Suppose we want a crystal with an effective electron mass of 0.338 mₑ, give or take 0.050 mₑ, among 13 crystals that contain aluminium. We calculate the effective electron mass of the candidates one by one with PBE, using VASP 6.6.1. Earlier calculations already give the minimum direct gap of each candidate, as listed in the following table.

| candidate | minimum direct gap (eV) |
|---|---|
| Al5B2As5P2 (R3m) | 0.4 |
| AlGa2P2N (Cm) | 0.4 |
| LuAlGaN3 (Imm2) | 1.7 |
| ZnAlInS4 (R3m) | 1.4 |
| Al7InP4N4 (Cm) | 0.4 |
| Al2InSb3 (P3m1) | 0.4 |
| LuSc3Al2Ga2O12 (R3) | 4.4 |
| Al2O3 (Ia-3) | 5.3 |
| La2YAlO6 (P-6m2) | 3.7 |
| LaScAl2O6 (I-42m) | 3.1 |
| Al3InP4 (R3m) | 1.9 |
| YScAl2O6 (P-3m1) | 4.1 |
| LaTiAlPbO6 (F-43m) | 2.8 |

A useful guide here comes from earlier results for crystals that contain aluminium. In these, a larger minimum direct gap is mostly found together with a larger effective electron mass, and we chose candidates accordingly.

1. The calculation for Al5B2As5P2, the first candidate, gives 0.112 mₑ.
2. That is too low. The next candidate should have a larger minimum direct gap, so we choose ZnAlInS4, with 1.4 eV, and obtain 0.162 mₑ.
3. Drawing a straight line through the last two results, we expect the target near a minimum direct gap of 4.9 eV. The closest remaining candidate is Al2O3 (5.3 eV), which yields 0.371 mₑ.

So this is the crystal that was sought, and the search ends at this point.